# Finding the biaxial strain in the (100) plane at which Nb2Ge2BiSb (P4mm) reaches a target mean nearest-neighbour distance

We want to know at which biaxial strain in the (100) plane the mean nearest-neighbour distance of Nb2Ge2BiSb (P4mm) comes to 2.7683 Å, allowing 0.0010 Å either way. PET-MAD-S 1.6 calculations in UPET 0.3.1 will tell us. Keep in mind that runs exist for -1.6, -0.8, 0, +0.8 and +1.6 % only.

We start at 0 % and get 2.7834 Å.
So far the value is too high. Since stretching a crystal usually moves its atoms apart, the next run uses -1.6 %, which gives 2.7678 Å.
We are within the tolerance now, so the search stops here after two runs.